Choice of strain along [001] under uniaxial stress for a target density in Ba2TiSnO6 (P4/mmm)

For Ba2TiSnO6 (P4/mmm) I look for the strain along [001] under uniaxial stress that brings the density to 6.668 g/cm³ within 0.008 g/cm³. The runs are r2SCAN calculations done in VASP 6.6.1. The available settings are limited to -2.4, -1.2, 0, +1.2 and +2.4 %. No other settings can be run.

At 0 % the result is 6.630 g/cm³. The value so far is too low. Since stretching a crystal usually lowers its density, I move to −2.4 %, which gives 6.708 g/cm³. The linear estimate through the last two points is −1.2 %. Taking the nearest available setting, −1.2 %, I obtain 6.669 g/cm³. This is within the tolerance, so I stop here.